Search over the biaxial strain in the (0001) plane for Sn4Se3S5 (P3m1), target effective hole mass 0.620 mₑ, tolerance 0.010 mₑ. Method GLLB-SC, program GPAW 26.7.0. The structures used here were first relaxed with PBE+D3(BJ). Only the following settings are open for runs: 0, +1, +2 and +3 %.

The first calculation, at +3 %, yields 0.893 mₑ. The starting setting was the end of the available range, and its value was too high. The search can move in one direction only. Next: +1 %, giving 0.663 mₑ. Still short of the target. Next run further on, at 0 %: 0.621 mₑ. That meets the target 0.620 mₑ within tolerance. Search stopped after three runs.

The table gives every run in order of execution.

| strain (%) | hole mass (mₑ) |
|---|---|
| 3 | 0.893 |
| 1 | 0.663 |
| 0 | 0.621 |